Using PBE+SOC in VASP, runs on NaTaO3 (cubic perovskite) are made at several values of strain along [001] under uniaxial stress until the band gap comes to 2.054 eV, within 0.005 eV. The crystal structures were relaxed beforehand with PBE. It should be recorded that runs were possible at -3, -1.5, 0, +1.5 and +3 % and at no other settings.

The first run, at +3 %, gave 2.016 eV.

Because the first run was made at the extreme setting and its result was too low, the search can proceed in one direction only. The run at 0 % followed and gave 2.092 eV.

A linear estimate from the last two results places the target near +1.5 %. The run at +1.5 %, the closest setting available, gave 2.053 eV.

This result falls within the accepted tolerance around the target of 2.054 eV. No further setting was tested.